The task is to find the isotropic strain at which FeS2 (Pnnm) has a band gap of 1.14 eV, to within 0.02 eV. The calculations use r2SCAN in the unnamed code. For this question, results exist at -5.34, 0, +0.74 and +4.8 % only.

The search starts at 0 %, and the value there is 1.35 eV. That lies too high. To learn which way the value moves, a second run is made at +0.74 %. It gives 1.31 eV. Drawing a straight line through the last two points gives about +3.88 % for the target. The nearest setting we can use is +4.8 %. It gives 1.14 eV. Since this lies within the tolerance, the search is finished.